Among 8 crystals that contain scandium, a crystal with a maximum zone-centre phonon frequency without LO shift of 725.5 cm⁻¹, within 20.0 cm⁻¹, was sought. Candidates were calculated one after another using MACE-MPA-0 in MACE. Values of mean nearest-neighbour distance for each candidate, taken from earlier calculations, were as follows.

| candidate | structure | mean nearest-neighbour distance (Å) |
|---|---|---|
| ScPtSb | half-Heusler | 2.7609 |
| ScAlFe4N2 | P-6m2 | 2.0852 |
| ScCoPd | Imma | 2.6279 |
| BaScSiGe | Amm2 | 2.7922 |
| ScAlO3 | C2/c | 1.9206 |
| ScN | zinc blende | 2.1228 |
| Sc5Ga2N7 | R-3m | 2.2082 |
| LuScV2O8 | I-4m2 | 1.8180 |

The choice was guided by earlier results for crystals that contain scandium: in most of them, a larger mean nearest-neighbour distance came with a lower maximum zone-centre phonon frequency without LO shift. The search began with ScCoPd, whose maximum zone-centre phonon frequency without LO shift came out as 267.4 cm⁻¹. The result was below the target, so the next candidate had a smaller mean nearest-neighbour distance. This was LuScV2O8 (1.8180 Å), which gave 895.7 cm⁻¹. The last two results, joined by a straight line, suggested a mean nearest-neighbour distance of about 2.0374 Å. The next run was therefore for ScAlFe4N2, at 2.0852 Å, and gave 443.8 cm⁻¹. A straight line through the last two results put the target at a mean nearest-neighbour distance of about 1.9186 Å. Of the remaining candidates, ScAlO3 came nearest, with 1.9206 Å, and it gave 733.5 cm⁻¹. This crystal was within the tolerance of the target, and the search ended after four runs.